We now ask at which strain along [100] under uniaxial stress the minimum direct gap of ZrHfSiGeO8 (I-4) reaches 4.074 eV, to within 0.007 eV, and we answer this with calculations using PBE in SIESTA 5.4.2. The only settings at which we can run the calculation are 0, +0.75, +1.5 and +2.25 %.

The search opens with a run at 0 %, which gives 4.109 eV. A value that is too high at an end of the range tells us which way to go, since settings exist on one side only. The next step is +1.5 %, and this run gives 4.025 eV. A linear estimate from the last two runs places the target near +0.63 %. The nearest setting we can use is +0.75 %, and there the calculation gives 4.070 eV. The result therefore lies close enough to the target of 4.074 eV, and we stop after three runs.

For reference, the runs discussed above are gathered in the following table in the order in which they were made.

\begin{tabular}{lr}
\hline
strain (\%) & minimum direct gap (eV) \\
\hline
0 & 4.109 \\
1.5 & 4.025 \\
0.75 & 4.070 \\
\hline
\end{tabular}